# Tuning the density of states near the Fermi level of NbIrSi (Pnma) by thickness of a film with (001) faces

The question is: what thickness of a film with (001) faces brings the density of states near the Fermi level of NbIrSi (Pnma) to 1.1 states/eV per atom, to within 0.1 states/eV per atom? The calculations use PBEsol in Quantum ESPRESSO. Runs can be done at 3.6, 7.3, 10.9 and 14.5 Å, and at no other setting.

Run 1 is at 14.5 Å and gives 0.6 states/eV per atom. The result of the first run, made at the edge of the range of settings, was below the target. This leaves settings on one side only. Of these, 10.9 Å is run next, with the result 0.7 states/eV per atom. That was a step in the right direction, though not far enough. At 7.3 Å, further on, the result is 0.8 states/eV per atom. The direction was right, but the step was too small. A run at 3.6 Å, further in the same direction, gives 1.1 states/eV per atom. No further runs are needed, because this value is within the tolerance. In total, the search took four runs.